At which share of Hf replaced by Zr does BaSrHf2O6 (Cmcm) attain a longitudinal speed of sound of 6.15 km/s (tolerance 0.04 km/s)? This is addressed with MACE-MPA-0+D3(BJ) calculations performed in MACE 0.3.16. Calculations are available only at the following settings: 0, 25, 75 and 100 %.

At 0 %, the initial calculation yields 5.98 km/s. With the first result, obtained at the end of the range, lying below the target, the remaining candidates all lie on one side. 75 % follows and yields 6.48 km/s. A linear fit to the two most recent results places the target near 25 %. At 25 %, the nearest setting available, the result is 6.13 km/s. With this result inside the tolerance, the search concludes after three runs.

The following table gives each run described above, in the order in which it was made.

\begin{tabular}{lr}
\hline
share replaced (\%) & longitudinal speed of sound (km/s) \\
\hline
0 & 5.98 \\
75 & 6.48 \\
25 & 6.13 \\
\hline
\end{tabular}